**Worked example: which of the palladium-doped crystals has the wanted substitution energy**

Problem: which of 10 palladium-doped crystals has a substitution energy of 0.783 eV, within 0.100 eV? We calculate the substitution energy one candidate at a time, with r2SCAN in VASP. The table lists the distance to the site's neighbours of each candidate. These values come from earlier calculations.

```
candidate  crystal structure                      defect  mean distance to neighbours (Å)
TaNbRu6               P4/mmm  Pd-doped, cell of 32 atoms                           2.7628
Ni3Pt             Cu3Au type  Pd-doped, cell of 32 atoms                           2.6190
GaInTe2                 R-3m  Pd-doped, cell of 28 atoms                           2.8558
NiCu                  P4/mmm  Pd-doped, cell of 32 atoms                           2.5532
MnAl2Ni3              P4/mmm  Pd-doped, cell of 24 atoms                           2.5634
RuO2                P4_2/mnm  Pd-doped, cell of 24 atoms                           2.0410
PtAs2                   Pa-3  Pd-doped, cell of 24 atoms                           2.5115
Nb                       bcc  Pd-doped, cell of 32 atoms                           2.8565
Ta2O5                   Cmmm  Pd-doped, cell of 28 atoms                           1.9657
ZrAu2                 I4/mmm  Pd-doped, cell of 27 atoms                           2.8956
```

We can use a trend found in earlier results for palladium-doped crystals. In these crystals, the substitution energy is mostly lower where the distance to the site's neighbours is larger. That guides our choice.

Step 1: calculate Pd-doped GaInTe2. The result is -0.076 eV.

The result falls short of the target. The next candidate should have a smaller distance to the site's neighbours. We take Pd-doped TaNbRu6, whose distance to the site's neighbours is 2.7628 Å, and obtain -0.394 eV.

For Pd-doped TaNbRu6, the value went the wrong way. So the distance to the site's neighbours does not fully determine the outcome. The search goes on. We are below the target. We therefore move to a smaller distance to the site's neighbours. The candidate Pd-doped Ni3Pt has 2.6190 Å and gives 0.282 eV.

The linear estimate gives a distance to the site's neighbours of 2.5124 Å. The best match left is Pd-doped PtAs2, at 2.5115 Å. The calculation gives 0.747 eV.

This is within the tolerance. So this crystal is the one we were looking for.